Matching a chosen minimum direct gap within crystals that contain sulfur

Aim: among 13 crystals that contain sulfur, find one with a minimum direct gap of 0.9 eV, within 0.1 eV. Candidates are calculated one by one with PBEsol+D3 in SIESTA. The formation energy of every candidate is already known from earlier calculations. The values are these.

\begin{tabular}{lr}
\hline
candidate & formation energy (eV/atom) \\
\hline
CdAg2SnS4 (I-42m) & -0.42 \\
ZnCd5SeS5 (P31m) & -0.69 \\
Ga2SeS (P6\_3mc) & -0.67 \\
In2SeS (R3m) & -0.58 \\
ZnCd3SeS3 (R3m) & -0.72 \\
ZnS (P6\_3mc) & -0.80 \\
KHS (P2\_1/m) & -0.96 \\
Mg5ZnS6 (Cmmm) & -1.55 \\
Zn4CdSe4S (Imm2) & -0.60 \\
Ga4Se3S (P3m1) & -0.64 \\
Cd4Te3S (Pmm2) & -0.36 \\
Mg3Te2S (I-4m2) & -1.02 \\
Ga4TeSe2S (P3m1) & -0.53 \\
\hline
\end{tabular}

Earlier results for crystals that contain sulfur show that those with a higher formation energy mostly have a smaller minimum direct gap. This guides the choice here, though the rule is drawn from crystals that contain sulfur only.

First candidate: CdAg2SnS4. It gives 0.2 eV. The result falls short. Choosing a lower formation energy leads to Ga4Se3S (−0.64 eV/atom), which gives 0.9 eV. This is the crystal that was looked for, so the search ends here.